# A search among crystals of three elements for a given effective electron mass: progress report

This search covers 8 crystals of three elements. The aim is an effective electron mass of 0.16 mₑ, with a tolerance of 0.01 mₑ, and the effective electron mass is computed with PBEsol in the unnamed code for one candidate at a time.

The table below lists the minimum direct gap of each candidate, taken from earlier calculations.

| candidate | structure | minimum direct gap (eV) |
|---|---|---|
| AlGa2Sb3 | I-4m2 | 0.4 |
| Si5GeN8 | I-4 | 3.8 |
| InAlSb2 | I-42d | 0.6 |
| AlHO2 | Pa-3 | 5.4 |
| ThCdSe3 | Cmcm | 0.8 |
| AgBSe2 | I-42d | 1.6 |
| AgAuO | Cmme | 0.5 |
| Al4SnO8 | C2/m | 3.6 |

A useful guide comes from earlier results for crystals of three elements: where the minimum direct gap is larger, the effective electron mass is mostly larger as well.

For the first candidate, AlGa2Sb3, the result is 0.03 mₑ. That is too low, so the next candidate should have a larger minimum direct gap. We chose AgBSe2, whose minimum direct gap is 1.6 eV, and it gives 0.37 mₑ. The last two results define a straight line that reaches the target at a minimum direct gap of about 0.9 eV. Among those left, ThCdSe3 is closest (0.8 eV), and its result is 0.20 mₑ. Drawing a straight line through the last two results, we expect the target at a minimum direct gap of roughly 0.6 eV. InAlSb2, with 0.6 eV, is the nearest remaining candidate and gives 0.04 mₑ. The search has ended without a match. Taken together, the results so far and the rule that guided the search place the wanted crystal at minimum direct gap between 0.6 eV and 0.8 eV, but none of the untried candidates falls in that range. The nearest result came from ThCdSe3, at 0.20 mₑ.